Finding the strain along [001] under uniaxial stress that gives ScTaSi2O8 (I-4m2) the wanted effective electron mass

We look for the strain along [001] under uniaxial stress that brings the effective electron mass of ScTaSi2O8 (I-4m2) to 1.939 mₑ, to within 0.010 mₑ, calculating with PBE in GPAW 26.7.0. The settings available for the runs were -2, -1, 0, +1 and +2 %, and no others.

Starting with -1 %, we get 1.875 mₑ. Since the value is too low and one run leaves the direction open, we add a run at +1 %, giving 1.758 mₑ. A linear estimate from the last two runs puts the target near -2.1 %, so we run at -2 %, the closest setting available, and get 1.943 mₑ. With this result inside the tolerance, we can stop the search.